**ZrS2 (P2_1/c): in-plane stress against biaxial strain in the (010) plane**

Target: in-plane stress of ZrS2 (P2_1/c) equal to -1.36 GPa ± 0.10 GPa, varying the biaxial strain in the (010) plane. Method: PBEsol, run in GPAW. Runs can be performed at -1.6, -0.8, +0.8 and +1.6 %, and at no other setting.

Starting at -0.8 %, the result is -0.64 GPa. The current result is too high, and more stretching needs more tensile stress. The search therefore moves to -1.6 %. Result: -1.37 GPa. The deviation from -1.36 GPa is within the tolerance. The search is complete after two runs.